**Setting the minimum direct gap of MgSiO3 (R-3) by variation of biaxial strain in the (0001) plane**

Using r2SCAN in the unnamed code, runs on MgSiO3 (R-3) are made at several values of biaxial strain in the (0001) plane until the minimum direct gap comes to 6.188 eV, within 0.070 eV. Only the settings -1.5, 0, +1.5 and +3 % were available for the calculations.

The series began at 0 %, with a result of 7.212 eV. The value exceeds the target, and one run alone does not indicate the direction. A second run at -1.5 % gave 7.549 eV. The result moved away from the target, so the setting was changed in the opposite direction, to +1.5 %. It gave 6.729 eV. According to a linear estimate based on the last two runs, the target lies at about +3.5 %. The nearest possible setting is +3 %, and it gave 6.235 eV. The target is thus met within the tolerance, and the search concludes.